Which of the films that contain oxygen has the ionisation energy we are after?

Which of 12 films that contain oxygen has an ionisation energy of 6.0 eV, to within 0.2 eV? We calculate the ionisation energy for one candidate at a time, using r2SCAN in the unnamed code.

From earlier calculations we already know the mean nearest-neighbour distance of each candidate:

```
candidate,crystal structure,film,mean nearest-neighbour distance (Å)
In2CO(11-20),P3m1,3.7 Å,2.087
Sr2Ca2Bi2O(100),Imm2,4.8 Å,2.695
ZnO(10-10),wurtzite,5.7 Å,1.871
NaCoO2(11-20),R-3m,8.7 Å,1.974
TiGeO4(010),Cmmm,6.4 Å,1.839
ZrGeO4(010),Cmmm,13.4 Å,1.921
Mg2SnO4(100),Pbam,10.4 Å,1.996
KSbO3(10-11),R-3,4.5 Å,2.070
Li2TaNbO6(11-20),R-3,10.3 Å,1.885
TaVO5(010),P2_1/m,5.6 Å,1.760
KClO3(11-20),R3m,14.3 Å,1.755
LaTaSiGeO8(100),I-4m2,10.4 Å,1.774
```

In earlier results for films that contain oxygen, the mean nearest-neighbour distance and the ionisation energy mostly move in opposite directions, with a larger mean nearest-neighbour distance going with a lower ionisation energy. This tells us which candidate to pick.

First, KClO3(11-20): the calculation gives 6.6 eV.

Too high. Following the rule of thumb, we move to a larger mean nearest-neighbour distance and try TiGeO4(010) (1.839 Å), which gives 8.2 eV.

Against the rule of thumb, TiGeO4(010) takes us further from the target. This shows that mean nearest-neighbour distance is not the only thing that matters, but we continue. We are above the target, so we go to In2CO(11-20), whose mean nearest-neighbour distance is larger at 2.087 Å. This gives 5.3 eV.

If we draw a straight line through the last two results, the target falls at a mean nearest-neighbour distance of roughly 2.027 Å. The closest remaining candidate is Mg2SnO4(100) (1.996 Å), which gives 6.8 eV.

A linear estimate from the last two results suggests a mean nearest-neighbour distance of about 2.045 Å. Among those left, KSbO3(10-11) is nearest at 2.070 Å. Its result is 5.9 eV.

This is close enough, so this crystal is our answer after five runs.